# Search over pressure for a chosen density of HfC (rock salt)

MACE-MPA-0 calculations in MACE are used to find the pressure at which HfC (rock salt) has a density of 13.20 g/cm³, to within 0.04 g/cm³. Only the settings 0, 5, 10, 15 and 20 GPa are open for runs.

At 0 GPa the calculation gives 12.58 g/cm³. The last result is too low, and pressure raises the density. The next run therefore uses 10 GPa and gives 13.00 g/cm³. A straight line through the last two runs reaches the target at about 14.8 GPa. Nearest available setting: 15 GPa, giving 13.20 g/cm³. That lies close enough to the target of 13.20 g/cm³, and the search stops here after three runs.